Finding the biaxial strain in the (001) plane that gives Ni3Sn2 (Pnma) the wanted mean nearest-neighbour distance

The question here is at which biaxial strain in the (001) plane the mean nearest-neighbour distance of Ni3Sn2 (Pnma) reaches 2.498 Å, within 0.002 Å. I answer it with calculations using PBEsol in the unnamed plane-wave code. For reference, the settings that can be run are -2, -1, 0, +1 and +2 %. Values in between cannot be computed directly.

The first run, at 0 %, gives 2.510 Å. So far the result is too high. It is known that stretching a crystal usually moves its atoms apart. That points to −2 % as the next setting, and it gives 2.480 Å. A linear estimate from the last two points puts the target near −0.8 %. I run at −1 %, the closest setting, and get 2.498 Å. This lies within the tolerance of the target, so the search ends here.